The task here is to find, among 10 crystals that contain gadolinium, a crystal whose elastic constant C12 is 156.1 GPa within 4.0 GPa. Each candidate is calculated in turn with MACE-MPA-0 in MACE 0.3.16. We begin from the formation energy of the candidates, taken from earlier calculations and given in the table that follows.

<table>
<tr><th>candidate</th><th>formation energy (eV/atom)</th></tr>
<tr><td>LaGdCuO4 (I4mm)</td><td>-2.787</td></tr>
<tr><td>GdLuO3 (P-3m1)</td><td>-3.667</td></tr>
<tr><td>LiGdAl3 (I4mm)</td><td>-0.272</td></tr>
<tr><td>GdLuIn2 (Heusler)</td><td>-0.449</td></tr>
<tr><td>LaGdSi4 (I-4m2)</td><td>-0.628</td></tr>
<tr><td>LaGdO3 (P3m1)</td><td>-3.582</td></tr>
<tr><td>GdGaO3 (R3c)</td><td>-2.775</td></tr>
<tr><td>GdCo2SiGe (I4mm)</td><td>-0.707</td></tr>
<tr><td>GdScO3 (P-3m1)</td><td>-3.519</td></tr>
<tr><td>GdAg3Si2 (P6/mmm)</td><td>-0.082</td></tr>
</table>

For crystals that contain gadolinium, earlier results indicate that the elastic constant C12 is mostly lower where the formation energy is higher. The choice of candidates follows this trend.

The first candidate is GdGaO3. Its elastic constant C12 is 147.4 GPa. The result lies below the target, and we therefore turn to a crystal with a lower formation energy: LaGdCuO4, whose formation energy is -2.787 eV/atom. It gives 132.8 GPa. Here the rule of thumb fails, since LaGdCuO4 lies further from the target than before. Other factors besides the formation energy play a part, and the search continues. Since the value is too low, we choose LaGdO3, which has a lower formation energy of -3.582 eV/atom. The calculation yields 127.8 GPa. For LaGdO3 the value has moved the wrong way, although the formation energy suggested otherwise. This is a reminder that the formation energy is only a rough guide, and the search continues. We are below the target, so a crystal with a lower formation energy comes next. For GdLuO3, with -3.667 eV/atom, the value is 155.3 GPa. The result agrees with the target within the tolerance, so the search ends with this crystal.